The task is to find the biaxial strain in the (0001) plane at which Y2Ge2Te5 (P-3m1) has an in-plane stress of -2.6 GPa, to within 0.2 GPa. Calculations with rev-vdW-DF2, performed in Quantum ESPRESSO 7.5, provide the answer. Runs are available at -3, -1.5, +1.5 and +3 % and at no other settings.

Starting at +3 %, the value comes out as 2.0 GPa. The value obtained so far is too high. Since more stretching needs more tensile stress, the next run uses +1.5 %, which gives 1.1 GPa. A linear estimate from the last two runs places the target near -4.7 %. We therefore run at -3 %, the closest setting available, and obtain -2.6 GPa. The result falls within the tolerance, and the search stops after three runs.